The aim is to find, among 12 crystals that contain silicon, one with a band gap of 2.33 eV, within 0.20 eV. Candidates are calculated one after the other with HSE06@PBE in GPAW. The crystal structures were relaxed beforehand with PBEsol.

For each candidate, the mean atomic mass is known in advance. The table lists it.

```
candidate              mean atomic mass (u)
Hf3Si2Ge2SnO16 (P1)                   46.32
ZnSiS3 (Cc)                           37.93
Mg2SiSnN4 (Aem2)                      31.43
Cd4SiSnO8 (I-4)                       51.74
ZrHfSi2Ge4O16 (C2/m)                  36.35
K2SiF6 (Fm-3m)                        24.47
NaGaSiGeO6 (C2)                       28.94
SiGeSn2O8 (Cmm2)                      38.84
Si2GeSnO8 (Imm2)                      31.29
Li2CdSiSe4 (I-4)                      58.78
Ba3NbGa3Si2O14 (P321)                 43.23
BaAl2Si2O8 (P-3)                      28.88
```

The search is guided by earlier results for crystals that contain silicon, in which a higher mean atomic mass mostly came with a smaller band gap. Run 1: ZrHfSi2Ge4O16, with a band gap of 3.68 eV. Too high. A crystal with a higher mean atomic mass is chosen, Ba3NbGa3Si2O14 (43.23 u), and gives 5.55 eV. The result for Ba3NbGa3Si2O14 runs against the expected trend. The mean atomic mass does not fully determine the outcome. Further candidates follow. Since the value is above the target, the search moves to a higher mean atomic mass. Cd4SiSnO8, at 51.74 u, yields 2.47 eV. The crystal meets the criterion, so no further candidate is needed. Total: three runs.